This page records a search for the pressure that gives BaSrHf2O6 (Imm2) a lattice parameter b of 8.05 Å, within 0.02 Å. All runs were made with PBEsol in Quantum ESPRESSO. Runs can be performed at the following settings only: 0, 5, 10 and 20 GPa.

A starting run at 0 GPa yields 8.21 Å. It is known that pressure usually shortens the lattice parameters. With the current value too high, the search was therefore moved to 10 GPa, which gave 8.04 Å. Since the tolerance is satisfied, the search stops at this point, after two runs.